Out of 13 crystals of three elements, the aim was to find one with a density of 3.73 g/cm³, allowing 0.10 g/cm³. Candidates were calculated one after another with PBE in VASP. Before any runs were made, the mean atomic mass of every candidate was available, and the table listed it.

```
candidate  structure  mean atomic mass (u)
NaLiCl2         R-3m                  25.2
Ta3WN2          R-3m                 125.8
NbSnSe4         C2/m                  87.9
KNbAl4         F-43m                  40.0
ZrAl2N3       P6_3mc                  31.2
Ga4SbP3        P-4m2                  61.7
HoNbSe3       P4/mmm                  98.9
KTaS3         P4/mbm                  63.2
CuSbSe4         P4mm                  83.5
Mg2CdS3       Cmc2_1                  42.9
BeCd2Te3          P1                 102.8
Ga2TeS5         Cmcm                  53.4
LiBC3           P4mm                  10.8
```

Among crystals of three elements, earlier results showed that the density was mostly higher where the mean atomic mass was higher. The search followed this trend. The search started with HoNbSe3. Its density was 4.85 g/cm³. The last value exceeded the target, so CuSbSe4, with its lower mean atomic mass of 83.5 u, was calculated next, giving 5.15 g/cm³. Contrary to the rule of thumb, the value for CuSbSe4 lay further from the target, which showed that mean atomic mass alone did not decide the outcome. We continued. Being too high, the result led to the choice of Ga4SbP3, a crystal with a lower mean atomic mass of 61.7 u, which yielded 4.47 g/cm³. Treating the last two results as lying on a straight line suggested a mean atomic mass of about 38.0 u, so KNbAl4, with 40.0 u, was calculated next, yielding 3.48 g/cm³. Drawing a straight line through the last two results, we estimated that the target lay at a mean atomic mass of about 45.5 u. The closest remaining candidate was Mg2CdS3 (42.9 u), which gave 2.96 g/cm³. The result for Mg2CdS3 moved away from the target, against the rule of thumb, so mean atomic mass was not all that counted. The search went on. Since the value was below the target, the search moved to a higher mean atomic mass with Ga2TeS5, at 53.4 u, which gave 3.73 g/cm³. With the value inside the tolerance around the target of 3.73 g/cm³, this crystal was the answer, found after six runs.